## The pressure at which Te2C (Pa-3) reaches a target density

The aim is to find the pressure that brings the density of Te2C (Pa-3) to 4.6 g/cm³ within 0.1 g/cm³. We calculate this with rev-vdW-DF2 in CP2K 2026.2. We compute this quantity only at 0, 1.5, 3 and 6 GPa.

A first calculation at 0 GPa gives 4.0 g/cm³. The value so far is too low. Since pressure raises the density, the next run uses 3 GPa, which gives 5.0 g/cm³. From a linear estimate, the target lies at about 1.8 GPa. The nearest setting we can use is 1.5 GPa, and it yields 4.6 g/cm³. This result lies within the tolerance, and the search ends.